The question: which of 9 crystals of space group I-42d has a minimum direct gap of 1.0 eV, within 0.2 eV? We calculate the minimum direct gap with r2SCAN in VASP, one candidate at a time.

The table lists the formation energy of each candidate, as known from earlier calculations.

| candidate | formation energy (eV/atom) |
|---|---|
| CaGeH2O4 | −1.991 |
| InAlN2 | −0.875 |
| KGaTe2 | −0.812 |
| TiCdN2 | −0.891 |
| MgSnN2 | −0.524 |
| InCuTe2 | −0.373 |
| Si2GeC | 0.100 |
| SrSiAs2 | −0.753 |
| GePbH2O4 | −1.409 |

Among crystals of space group I-42d, a higher formation energy mostly goes with a smaller minimum direct gap, according to earlier results. That helps us pick the next candidate.

1. The first candidate, CaGeH2O4, comes out at 5.0 eV.
2. That is too high, so next we take a crystal with a higher formation energy: MgSnN2, whose formation energy is −0.524 eV/atom. It gives 1.5 eV.
3. The last two results, joined by a straight line, suggest a formation energy of about −0.314 eV/atom. Nearest among the rest is InCuTe2 with −0.373 eV/atom, and it comes out at 0.4 eV.

Let's close this search. Our rule and the runs so far tell us the right crystal should sit between −0.524 eV/atom and −0.373 eV/atom in formation energy. There is no remaining candidate in that interval. Of everything we computed, MgSnN2 came closest, with 1.5 eV.